Identifying a crystal with the required maximum atomic spin moment among crystals of four elements

Calculations with RPBE in Quantum ESPRESSO are carried out on 9 crystals of four elements, one at a time, to find one with a maximum atomic spin moment of 0.764 μB, within 0.080 μB. All calculations were performed on structures that had been relaxed beforehand with PBE. Values of the density of states near the Fermi level from earlier calculations are available for each candidate and are shown in the table below.

\begin{tabular}{lr}
\hline
candidate & DOS within 0.2 eV of the Fermi level (states/eV per atom) \\
\hline
TiCrMoN3 (P3m1) & 0.5 \\
TiNbPb2O6 (P4/mmm) & 0.3 \\
MnCoPd3Pt3 (Pmm2) & 1.1 \\
Ba2NbRuO6 (P4/mmm) & 0.3 \\
NaRu2BiO6 (R3) & 0.4 \\
LaVSO2 (P4/mmm) & 0.5 \\
Zr2VPd3Si3 (Amm2) & 0.5 \\
LaFeSO2 (P4/mmm) & 0.5 \\
RbVCuN2 (P-4m2) & 0.3 \\
\hline
\end{tabular}

Previous calculations on crystals of four elements show a tendency for the maximum atomic spin moment to be larger when the density of states near the Fermi level is higher. This tendency informs the choice of the next candidate.

The first calculation is carried out for MnCoPd3Pt3 and yields a maximum atomic spin moment of 3.940 μB. Since the result exceeds the target, the next candidate should have a lower density of states near the Fermi level. TiCrMoN3, at 0.5 states/eV per atom, is selected and yields 2.066 μB. As the result is too high, a candidate with a lower density of states near the Fermi level is taken next. For Ba2NbRuO6 (0.3 states/eV per atom), the calculation gives 0.749 μB. With this result the search is complete after three runs. The crystal matches 0.764 μB within the tolerance.